Which of 11 crystals that contain indium has a volume per atom of 21.75 Å³, within 0.50 Å³? The volume per atom is calculated with SevenNet-l3i5 in SevenNet 0.13.0, one candidate at a time. Before any calculation, the mean atomic mass of every candidate is at hand:

| candidate | structure | mean atomic mass (u) |
|---|---|---|
| AlInAsP | R3m | 61.9 |
| AlGaInN3 | P3m1 | 42.3 |
| YSc2InN4 | I-4m2 | 43.7 |
| YScIn2N4 | C2/m | 52.4 |
| Sr4InAuN2 | Amm2 | 86.3 |
| ScGaInN3 | P3m1 | 45.3 |
| In2CdGeO6 | P-6m2 | 51.1 |
| SrAl2In2 | Imm2 | 74.2 |
| Al2In4Sb3N3 | Cm | 76.7 |
| InBSeF4 | F-43m | 40.1 |
| YInN2 | R-3m | 57.9 |

Earlier results for crystals that contain indium show a pattern. Those with a higher mean atomic mass mostly have a larger volume per atom. That helps steer the search. Starting with Sr4InAuN2, we get 25.42 Å³. The result is too high. The next pick is Al2In4Sb3N3, with a lower mean atomic mass of 76.7 u. It returns 21.66 Å³. With 21.66 Å³, Al2In4Sb3N3 is the crystal we were looking for. It took two runs to find it.